## Following the Fermi velocity of In2TeS (R-3m) as the pressure changes, up to the target value

For In2TeS (R-3m), where does the Fermi velocity hit 7.65 ×10⁵ m/s, to within 0.01 ×10⁵ m/s, as we vary the pressure? We find out with PBEsol in VASP. We're limited here, because the only settings available for a run are 0, 0.5, 1 and 1.5 GPa.

We start at 0.5 GPa, which gives 7.50 ×10⁵ m/s.

The value falls short, and with only one point we don't know which way to go. A second run at 1.5 GPa gives 7.65 ×10⁵ m/s. This lands close enough to 7.65 ×10⁵ m/s, so we are done after two runs.